Using VASP with PBEsol, we searched for the biaxial strain in the (010) plane that brought the band gap of HfGe2SnO8 (Cmm2) to 1.644 eV, within a tolerance of 0.050 eV. Only the settings -2.4, -1.2, 0, +1.2 and +2.4 % were available for the calculations.

At 0 %, the initial run resulted in 1.790 eV. As the value lay above the target and its dependence on the setting was not yet known, a second point at -2.4 % was calculated. It gave 2.312 eV. A linear estimate based on the last two runs gave about +0.7 %, and the next calculation was made at the nearest setting, +1.2 %. It gave 1.530 eV. No available setting met the target. The target of 1.644 eV lay between the results for 0 % and +1.2 %, which are neighbouring settings, but neither result fell within the tolerance. The closest was +1.2 %, with 1.530 eV. Linear interpolation between the two results placed the target at about +0.7 %.